**Target surface energy among films that contain lutetium**

The question here is which of the 9 films that contain lutetium comes to a surface energy of 1.260 J/m², to within 0.050 J/m². Calculations are done one candidate at a time, with MACE-MPA-0 in MACE 0.3.16. For each candidate, the mean nearest-neighbour distance is already known from earlier calculations and is given here.

| candidate | crystal structure | film | mean nearest-neighbour distance (Å) |
|---|---|---|---|
| LuInO3(100) | C2/m | 5.8 Å | 2.16 |
| LuTiN2(110) | P4/mmm | 4.5 Å | 2.08 |
| LuScO3(001) | C2/m | 11.7 Å | 2.11 |
| RbLuSO(11-20) | R3m | 3.7 Å | 2.37 |
| LuNbO4(001) | P2_1 | 10.7 Å | 2.03 |
| LaLuO3(010) | P2_1/m | 5.6 Å | 2.18 |
| LuB2(11-20) | P6/mmm | 6.4 Å | 1.96 |
| LuYInNi2(010) | Amm2 | 5.7 Å | 2.61 |
| LuS(110) | rock salt | 7.5 Å | 2.69 |

Among films that contain lutetium, a larger mean nearest-neighbour distance has mostly gone with a lower surface energy in earlier results. The search used this as a guide. Starting with LuYInNi2(010), the calculated surface energy is 1.194 J/m². To bring the value up, a candidate with a smaller mean nearest-neighbour distance is needed. RbLuSO(11-20), whose mean nearest-neighbour distance is 2.37 Å, gives 0.345 J/m². RbLuSO(11-20) did not follow the expected tendency and moved away from the target, so mean nearest-neighbour distance is only a partial guide. Further candidates follow. With the result too low, the next choice is LuNbO4(001), which has a smaller mean nearest-neighbour distance (2.03 Å). The calculation gives 1.975 J/m². Taking the last two results as points on a straight line places the target at a mean nearest-neighbour distance near 2.18 Å. With 2.18 Å, LaLuO3(010) is the nearest remaining candidate. It gives 1.229 J/m². That matches 1.260 J/m² closely enough, so the search stops after four runs.